## A wanted elastic constant C12 among crystals that contain indium

I look for an elastic constant C12 of 82.38 GPa, within 5.00 GPa, among 13 crystals that contain indium. Each candidate is calculated separately with CHGNet 0.3.0 in the chgnet package. Earlier calculations give the mean nearest-neighbour distance of each candidate:

```json
[
  {"candidate": "InNi2AsO6", "structure": "R3", "mean nearest-neighbour distance (Å)": 1.938},
  {"candidate": "ScInO3", "structure": "R3c", "mean nearest-neighbour distance (Å)": 2.098},
  {"candidate": "MnIn2FeO6", "structure": "P-6m2", "mean nearest-neighbour distance (Å)": 2.029},
  {"candidate": "AlIn3N4", "structure": "R3m", "mean nearest-neighbour distance (Å)": 2.071},
  {"candidate": "SrIn2As2", "structure": "P6_3/mmc", "mean nearest-neighbour distance (Å)": 2.862},
  {"candidate": "Mn2InBiO6", "structure": "R3", "mean nearest-neighbour distance (Å)": 2.052},
  {"candidate": "InSb", "structure": "zinc blende", "mean nearest-neighbour distance (Å)": 2.877},
  {"candidate": "VInO3", "structure": "R3c", "mean nearest-neighbour distance (Å)": 2.058},
  {"candidate": "InNi2PO6", "structure": "R3", "mean nearest-neighbour distance (Å)": 1.844},
  {"candidate": "GaInSb2", "structure": "P3m1", "mean nearest-neighbour distance (Å)": 2.738},
  {"candidate": "InN", "structure": "rock salt", "mean nearest-neighbour distance (Å)": 2.363},
  {"candidate": "CrIn6O12", "structure": "R-3", "mean nearest-neighbour distance (Å)": 2.033},
  {"candidate": "InN", "structure": "wurtzite", "mean nearest-neighbour distance (Å)": 2.187}
]
```

My choice follows earlier results for crystals that contain indium, in which the elastic constant C12 is mostly lower where the mean nearest-neighbour distance is larger.

1. I start with ScInO3. Its elastic constant C12 comes out at 119.09 GPa.
2. That is above the target. Next is InN (rock salt), with a larger mean nearest-neighbour distance of 2.363 Å. Result: 81.83 GPa.

This crystal meets the target. Done after two runs.